The question is at which biaxial strain in the (100) plane the volume per atom of MnSO4 (Cmcm) reaches 12.696 Å³, within 0.020 Å³. Calculations with PBE in VASP are used to answer it. No settings other than -0.75, 0, +0.75 and +1.5 % can be run.

The search begins at 0 %, which yields 12.561 Å³. The value so far is too low. It is known that stretching a crystal usually gives it more volume. The next run therefore uses +1.5 %, which gives 12.825 Å³.

A straight line through the last two runs reaches the target at about +0.77 %. The nearest available setting is +0.75 %, which gives 12.692 Å³. The target of 12.696 Å³ is thus met within the tolerance. The search ends after three runs.